Calculations with r2SCAN in VASP are carried out at several values of the biaxial strain in the (001) plane until the volume per atom of Hf3NbO8 (P-4m2) lies within 0.020 Å³ of 10.668 Å³. Runs can be performed only at -2.25, -1.5, -0.75 and 0 %.

The first calculation, at 0 %, yields 10.840 Å³.

The last value was too high, and stretching a crystal usually gives it more volume. Accordingly, -1.5 % is tried next and yields 10.600 Å³.

A linear estimate from the last two results places the target near -1.08 %. The closest setting that can be used is -0.75 %, which yields 10.719 Å³.

The search ends without a setting within the tolerance. Neighbouring settings -1.5 % and -0.75 % give results on either side of 10.668 Å³. Of these, -0.75 % is closer, with 10.719 Å³. Interpolating linearly places the target at about -1.07 %.

The complete sequence of runs is tabulated below.

\begin{tabular}{lr}
\hline
strain (\%) & volume per atom (Å³) \\
\hline
0 & 10.840 \\
-1.5 & 10.600 \\
-0.75 & 10.719 \\
\hline
\end{tabular}